Runs with PET-OMAD-S in UPET 0.3.1 determine at which pressure the minimum optical phonon frequency of HgPbS2 (R-3m) equals 74 cm⁻¹, within 1 cm⁻¹. Only the settings 0, 2, 4, 6 and 8 GPa are available for runs.

The search begins at 0 GPa, with a result of 57 cm⁻¹.

The opening run at the extreme setting falls short of the target. This leaves settings on one side only, and 2 GPa comes next, with a result of 61 cm⁻¹.

The last two runs, joined by a straight line, point to roughly 8.5 GPa. At 8 GPa, the nearest available setting, the result is 74 cm⁻¹.

With the result inside the tolerance around the target of 74 cm⁻¹, the search finishes after three runs.

The following table collects every run from this report in the order of execution.

\begin{tabular}{lr}
\hline
pressure (GPa) & min. optical phonon at Γ (cm⁻¹) \\
\hline
0 & 57 \\
2 & 61 \\
8 & 74 \\
\hline
\end{tabular}